Objective: a defect formation energy of 1.0 eV ± 0.2 eV among 8 silicon vacancies. Method: PBEsol in VASP, one candidate per run. For each candidate, the outward shift of the neighbours from earlier calculations is as follows.

```
candidate   crystal structure                                                      defect  mean outward shift of neighbours (Å)
Si2GeN4                P2_1/m                  Si vacancy (site 1 of 2), cell of 27 atoms                                 0.093
Zr3Si3N8                   R3                                Si vacancy, cell of 27 atoms                                 0.435
NbSiC2                   P3m1                  Si vacancy (site 2 of 2), cell of 31 atoms                                 0.297
W4MoSi10                 Immm   Si vacancy (next to 1 Mo, 5 Si and 4 W), cell of 29 atoms                                -0.033
ZrPtSi2                Pmc2_1  Si vacancy (next to 2 Pt, 4 Si and 4 Zr), cell of 31 atoms                                -0.024
Si15C                    Amm2                 Si vacancy (site 5 of 11), cell of 31 atoms                                 0.139
Li4Mg2SiSn               Cmm2                                Si vacancy, cell of 31 atoms                                 0.030
Si3C                     R-3m                 Si vacancy (next to 4 Si), cell of 31 atoms                                -0.423
```

Among silicon vacancies, a larger outward shift of the neighbours has mostly gone with a higher defect formation energy in earlier results, and the search uses this to choose the next candidate.

First candidate: the Si vacancy in NbSiC2. Calculated defect formation energy: 6.1 eV. The value exceeds the target. Next is the Si vacancy in W4MoSi10, which has a smaller outward shift of the neighbours (-0.033 Å). Result: 2.9 eV. Above target. The next candidate, the Si vacancy in Si3C, has a smaller outward shift of the neighbours of -0.423 Å and returns -1.2 eV. Result of three runs: the target of 1.0 eV was not reached. According to the data collected and the rule used to choose candidates, the wanted crystal should have its outward shift of the neighbours between -0.423 Å and -0.033 Å. No untried candidate lies in that interval. The nearest value was 2.9 eV, for the Si vacancy in W4MoSi10.